## Search over biaxial strain in the (0001) plane for a chosen strain normal to the plane of TiFeO3 (R3c)

Target: a strain normal to the plane of -0.923 % for TiFeO3 (R3c), within 0.100 %. Calculations with PBE in VASP 6.6.1 search over biaxial strain in the (0001) plane. Runs can be made at -1, -0.5, +0.5 and +1 % and at no other settings.

Starting at -1 % gives 1.074 %. It is known that a crystal that is stretched in a plane usually gets thinner across it. With the current value too high, the next setting is +0.5 %, giving -0.429 %.

A straight line through the last two runs reaches the target at about +0.99 %. The nearest available setting, +1 %, gives -0.927 %. The result lies within tolerance, and the search is complete after three runs.